At what thickness of a film with (110) faces does CdCN2 (I-42d) reach a band gap of 2.469 eV, to within 0.007 eV? I run LDA calculations in VASP to answer that. The structures come from an earlier relaxation with PBEsol, not with the method used here. I can run the calculations at 3.4, 6.9, 10.3 and 13.8 Å and at no other settings.

Starting at 3.4 Å, I get a value of 2.487 eV. The first run was made at an extreme of the available settings, and the value obtained was too high. Only the settings on one side therefore remain, and 6.9 Å is taken next. It gives 2.470 eV. This lies within the tolerance, so I stop the search.